Let me now determine at which pressure the transverse speed of sound of ScN (rock salt) equals 6.17 km/s to within 0.01 km/s. I calculate it with PBEsol, running Quantum ESPRESSO. Runs are possible at 0, 1.5, 3 and 6 GPa, and at no other settings.

At 3 GPa I obtain 6.24 km/s. Too high, then. I do not yet know which way to move, so I try 1.5 GPa, which gives 6.21 km/s. The linear estimate from the last two runs is about −0.5 GPa. The nearest setting I can use is 0 GPa, and there I obtain 6.17 km/s. This is near enough to 6.17 km/s, and the search is finished.